Which of the crystals of two elements has the wanted density

Among 14 crystals of two elements, one with a density of 14.73 g/cm³ is wanted. Results within 0.50 g/cm³ count as a match. The density comes from rSCAN calculations in VASP 6.6.1, done for one candidate after another.

The following table gives the mean atomic mass of each candidate, which is already known.

```
candidate    structure  mean atomic mass (u)
Si5Sn           Cmc2_1                    43
MgSe         rock salt                    52
KF           rock salt                    29
BP         zinc blende                    21
TiO2          P4_2/mnm                    27
YPt3        Cu3Au type                   169
AuGe4             Ccce                    97
SnO2          I4_1/amd                    50
ZnS           wurtzite                    49
TlCl         CsCl type                   120
CuO          rock salt                    40
CdO2              Pa-3                    48
InBi       zinc blende                   162
LiCd            P4/mmm                    60
```

Earlier results for crystals of two elements show a trend. Those with a higher mean atomic mass mostly have a higher density. We use this to guide the choice.

I started with CdO2. The calculation gives 6.37 g/cm³. This is too low. The next choice is InBi, which has a higher mean atomic mass of 162 u. Its result is 6.94 g/cm³. The result falls short of the target. The next crystal needs a higher mean atomic mass. YPt3 fits this with 169 u. Its result is 16.27 g/cm³. After three runs, no matching crystal was found. The search rule and the earlier results set the expected mean atomic mass between 162 u and 169 u. However, no untried candidate has a mean atomic mass in this interval. The nearest result belongs to YPt3, with a value of 16.27 g/cm³.